Goal: find which of 10 crystals of space group I-42d that contain sulfur comes to a volume per atom of 21.2 Å³, within 0.2 Å³. I ran AM05 in VASP, one candidate after another. The table below lists the mean atomic mass of each candidate, which was already known.

```
candidate	mean atomic mass (u)
AlCuS2	39
AlAgS2	50
GeS2	46
AgGaS2	60
ScCuS2	43
GaCuS2	49
CuBiS2	84
LiAlS2	25
CuInS2	61
Ga2GeS	61
```

For crystals of space group I-42d that contain sulfur, earlier results point to a pattern: a higher mean atomic mass usually comes with a larger volume per atom. That is what I went by here.

I started with Ga2GeS, which gives 22.0 Å³. Too high. I moved to AlAgS2, whose mean atomic mass is lower at 50 u, and got 20.8 Å³. Too low. I moved to AgGaS2, whose mean atomic mass is higher at 60 u, and got 21.1 Å³. That is close enough to 21.2 Å³, so the search ends with this crystal.